## Finding the strain along [0001] under uniaxial stress that gives TiWCN (P3m1) a chosen density

To find the strain along [0001] under uniaxial stress for which the density of TiWCN (P3m1) is 10.45 g/cm³ (within 0.01 g/cm³), I ran a series of PET-OMat-S calculations in UPET 0.3.1. Only -3, -2, -1 and 0 % can be used as settings.

Starting at -2 %, I obtain 10.53 g/cm³. At this point the result was too high. It is known that stretching a crystal usually lowers its density, so the next run used 0 % and gave 10.38 g/cm³.

Drawing a straight line through the two most recent results puts the target at roughly -0.9 %. The nearest setting I can use is -1 %. It gives 10.45 g/cm³. The value is within the tolerance, so the search was complete after three runs.